Setting the volume per atom of Ni2Cu3 (C2/m) by way of the strain along [100] under uniaxial stress

We look for the strain along [100] under uniaxial stress that brings the volume per atom of Ni2Cu3 (C2/m) to 11.39 Å³ (tolerance 0.01 Å³), calculating with MACE-MPA-0 in MACE. Keep in mind that runs are restricted to -3, -2, -1 and 0 %.

A first run at -3 % comes out at 11.34 Å³. So far the result is too low. We know that stretching a crystal usually gives it more volume. That points to -2 %, which gives 11.39 Å³. That matches 11.39 Å³ within the tolerance, so no more runs are needed.